## Cs2LiYCl6 (Fm-3m): setting the volume per atom by strain along [110] under uniaxial stress

The question is which strain along [110] under uniaxial stress brings the volume per atom of Cs2LiYCl6 (Fm-3m) to 28.744 Å³, within 0.020 Å³. Calculations with r2SCAN in the unnamed plane-wave code answer it. Runs are possible only at -1, 0, +1 and +2 %.

First setting: 0 %. Result: 28.882 Å³.

So far the result is too high. Since stretching a crystal usually gives it more volume, the next setting is -1 %. It gave 28.748 Å³.

This is close enough to 28.744 Å³. The search is complete.